The task is to find, among 11 crystals of space group Immm, one with a mean nearest-neighbour distance of 2.7182 Å, give or take 0.0200 Å. Each candidate is calculated in turn with MACE-MPA-0 in MACE 0.3.16.

Each candidate comes with a known mean atomic mass:

```
candidate  mean atomic mass (u)
Mg4CdO5                    29.0
TiNbSi2                    49.2
Pb3TeSe2                  151.2
Zr2TiN3                    45.4
HfTi4N5                    44.0
Hf2SeN2                    92.8
TaBi2SbO8                  70.7
ZrTa2C3                    81.5
MgZn2Se3                   65.3
HfTa4C5                    96.2
Rh2Ir                     132.7
```

Earlier results for crystals of space group Immm show a pattern. Those with a higher mean atomic mass mostly have a larger mean nearest-neighbour distance. That helps steer the search.

First up is Zr2TiN3, with a result of 2.2173 Å. The result falls short. We turn to a crystal with a higher mean atomic mass: Hf2SeN2, at 92.8 u. Its result is 2.2492 Å. The result is too low. The next pick is Pb3TeSe2, with a higher mean atomic mass of 151.2 u. It returns 3.1224 Å. The last two results define a straight line. It reaches the target at a mean atomic mass of roughly 124.2 u. Rh2Ir, at 132.7 u, is the nearest candidate left, and it gives 2.6940 Å. What the search needed was a crystal with a mean atomic mass between 132.7 u and 151.2 u. Both the results so far and the rule guiding the search point to that range. Among the candidates not yet tried, none lies inside it. Rh2Ir came nearest, with 2.6940 Å.